For PbTiO3 (P4mm), we look for the strain along [001] under uniaxial stress at which the uniaxial stress equals −0.086 GPa to within 0.020 GPa. Each run uses PBEsol in VASP 6.6.1. Calculations can be done at -1, -0.5, +0.5 and +1 % only, which sets the resolution of the answer.

Starting from +0.5 %, the calculation returns 0.112 GPa. The current result is too high, and more stretching needs more tensile stress. The search accordingly continues with −1 % and obtains −0.206 GPa. Drawing a straight line through the last two points gives about −0.43 %. The nearest setting we can use, −0.5 %, yields −0.081 GPa. This is within the tolerance, so the search stops here.